For SiGe (P3m1), the mean nearest-neighbour distance is to be brought to 2.368 Å, within 0.001 Å, by choosing the pressure. Calculations with Tersoff in LAMMPS at different settings settle the question. Here the available settings are 0, 1, 2 and 3 GPa, and results exist for no others.

The first run, at 0 GPa, gives 2.385 Å. We know that pressure usually brings the atoms closer together. With the value so far too high, this tells us to continue with 1 GPa, and that run yields 2.376 Å. A linear estimate based on the last two runs gives about 1.9 GPa. The nearest possible setting, 2 GPa, yields 2.368 Å. With this result inside the tolerance, the search is finished.